At which pressure does the minimum direct gap of SrTiN2 (P4/nmm) equal 0.507 eV, within 0.010 eV? PBEsol calculations in VASP are used to answer this. Runs are available at 0, 5, 10, 15 and 20 GPa and at no intermediate or further settings.

Starting at 0 GPa, the calculated value is 0.699 eV. With the first run at the edge of the range giving too high a value, the search could only move in one direction. 10 GPa was therefore used next and gave 0.602 eV. A linear estimate from the last two results gives about 19.8 GPa. The closest setting that can be used is 20 GPa, and it gives 0.507 eV. The result is within the tolerance, which ends the search. In total, three runs were needed.